## FeSb (Cmcm): finding the biaxial strain in the (001) plane that gives a chosen maximum atomic spin moment

At what biaxial strain in the (001) plane does the maximum atomic spin moment of FeSb (Cmcm) reach 1.435 μB, within 0.006 μB? Calculations with PBEsol in GPAW answer this question. The settings open to calculation are -0.5, 0, +0.5 and +1 %.

At 0 %, the calculation yields 1.423 μB. With the value below the target, a probe at -0.5 % follows. It returns 1.394 μB.

That step took the result in the wrong direction. At +0.5 %, on the opposite side, the value is 1.452 μB. The settings 0 % and +0.5 % are neighbours in the list of those available. The target of 1.435 μB lies between their results. Neither result falls within the tolerance. The closer of the two is 0 %, with 1.423 μB. A straight line between the two results reaches the target at about +0.21 %.